Worked example: which biaxial strain in the (0001) plane yields the wanted in-plane stress for Cs2LiInCl6 (R-3m)

The in-plane stress of Cs2LiInCl6 (R-3m) depends on the biaxial strain in the (0001) plane. We look for the biaxial strain in the (0001) plane at which it equals −0.69 GPa, within 0.07 GPa. All runs use PBEsol in VASP. Only the settings -1.6, -0.8, +0.8 and +1.6 % are available for the calculations.

We begin at +0.8 %. The result is 0.31 GPa. We have a value that is too high. It is known that more stretching needs more tensile stress. That points the search toward −0.8 %. With −0.8 % we obtain −0.34 GPa. A straight line through the last two runs reaches the target at about −1.66 %. The nearest available setting is −1.6 %. It gives −0.73 GPa. That is close enough to −0.69 GPa. No further run is needed.